Target: a transverse strain of −0.48 % for ScRu (CsCl type), within 0.10 %. Setting to vary: strain along [110] under uniaxial stress. Each value is calculated with PBEsol in the unnamed plane-wave code. Only -3, -1.5, +1.5 and +3 % can be used as settings.

We start at −1.5 %. The result is 0.53 %. The current result is too high. We know that a crystal that is stretched in one direction usually shrinks across it. So we move to +1.5 %. The result there is −0.50 %. Close enough. The search stops after two runs. To hit −0.48 % exactly, the setting would be about +1.44 %. This is an interpolation between the runs.